To find the strain along [0001] under uniaxial stress at which Cd3Te2Se (P3m1) had a band gap of 0.75 eV, within 0.01 eV, a series of r2SCAN calculations was run in VASP. The calculations were restricted to the settings -1, 0, +1 and +2 %, and no other values were accessible.

At +2 %, the first run gave 0.63 eV.

Since the first run was at the limit of the range and gave too low a value, every remaining candidate lay on one side of it. The following run used 0 % and returned 0.71 eV.

A straight line through the last two runs reached the target at about -1.0 %. The nearest available setting was -1 %, which gave 0.75 eV.

That value was close enough to 0.75 eV, and no further runs were made. In total the search took three runs.